Adjustment of share of Zn replaced by In to reach a prescribed distance to the site's neighbours for BaZn2O3 (Immm)

At which share of Zn replaced by In does the distance to the site's neighbours of BaZn2O3 (Immm) come to 2.1498 Å, within 0.0050 Å? This is answered by MACE-MPA-0 calculations carried out in MACE. Runs are restricted to 0, 5.56, 10 and 25 %, and no other settings can be used.

Starting at 0 %, the result is 2.1160 Å. With the end of the range already tried and found too low, the remaining settings all lay on one side. Of these, 5.56 % was chosen next. It gave 2.1492 Å. The target of 2.1498 Å is thus met within the tolerance, and the search is concluded after two runs.